Selection by minimum direct gap among crystals that contain tantalum

The minimum direct gap of 12 crystals that contain tantalum is computed candidate by candidate at the PBEsol level in Quantum ESPRESSO 7.5 until a value of 2.17 eV within 0.10 eV is obtained. The following table lists the candidates together with their mean nearest-neighbour distance, taken from earlier calculations.

\begin{tabular}{lr}
\hline
candidate & mean nearest-neighbour distance (Å) \\
\hline
NaTaSe3 (R3c) & 2.53 \\
Ca2TaGaO6 (I4/m) & 2.06 \\
Na3TaS4 (I-43m) & 2.51 \\
Ta2ZnO6 (C2/m) & 1.88 \\
NaTaO3 (Pnma) & 2.07 \\
Ba2TaInO6 (Fm-3m) & 2.19 \\
Na2TaNbO6 (P4/m) & 2.08 \\
YScTa2O8 (P2) & 1.96 \\
TaTl3Se4 (I-43m) & 2.69 \\
Ta2SbAsO8 (P1) & 1.92 \\
Li7TaO6 (R3) & 1.91 \\
ScHf2TaO8 (I-4) & 2.01 \\
\hline
\end{tabular}

Candidates are selected on the basis that, for crystals that contain tantalum, earlier results mostly link a larger mean nearest-neighbour distance with a smaller minimum direct gap.

The search begins with Li7TaO6, for which a minimum direct gap of 4.71 eV is calculated. The value exceeds the target, so a candidate with a larger mean nearest-neighbour distance is chosen. For Na3TaS4 (2.51 Å), 2.13 eV is obtained. This crystal is therefore the one sought, and the search was ended after two runs.